## ZrHf3O8 (Pmm2): finding the strain along [001] under uniaxial stress that gives the wanted density

This entry records a search over strain along [001] under uniaxial stress for ZrHf3O8 (Pmm2). The target is a density of 9.89 g/cm³, within 0.01 g/cm³, and each run is an LDA calculation in VASP. The available runs cover -1, -0.5, 0, +0.5 and +1 % and nothing in between.

Starting at 0 %, I obtain 9.86 g/cm³. At this point the value was too low, and it is known that stretching a crystal usually lowers its density. Following that, I tried -1 %, which gave 9.93 g/cm³.

By a linear estimate from the last two runs, the target lies near -0.43 %. I run the closest available setting, -0.5 %, and get 9.89 g/cm³. That is close enough, so no further runs were needed.

I list the runs below in the same order as I carried them out.

\begin{tabular}{lr}
\hline
strain (\%) & density (g/cm³) \\
\hline
0 & 9.86 \\
-1 & 9.93 \\
-0.5 & 9.89 \\
\hline
\end{tabular}